**Identification of a crystal of prescribed electronic permittivity among crystals that contain nitrogen**

The question is which of 12 crystals that contain nitrogen has an electronic permittivity of 4.642, within 0.300. Candidates were calculated one after another with LDA using Quantum ESPRESSO. Before the present calculations, all structures had been relaxed using PBEsol.

For each candidate, the minimum direct gap is known from previous calculations and is shown in the table below.

```
candidate        minimum direct gap (eV)
AlN (NiAs type)                      5.2
RbN3 (P4/mmm)                        3.6
ZnBe2N2 (P-3m1)                      3.7
Si3N4 (I-43d)                        4.1
ScAl5N6 (C2/m)                       3.1
GaBN2 (R3m)                          3.4
ScGaInN3 (Imm2)                      1.4
YAlGaN3 (P3m1)                       1.8
NaCNO (R3m)                          4.4
AlBN2 (Pmc2_1)                       4.6
YScInN3 (P3m1)                       1.9
ScGaInN3 (P3m1)                      1.8
```

For crystals that contain nitrogen, earlier results indicate that the electronic permittivity is mostly lower where the minimum direct gap is larger. This was taken into account when the candidates were chosen. The calculation for ScAl5N6, taken first, gave 6.068. As the value exceeded the target, Si3N4, whose minimum direct gap is larger at 4.1 eV, was calculated next and gave 4.702. This crystal is thus the one that was looked for, and no further candidates were calculated.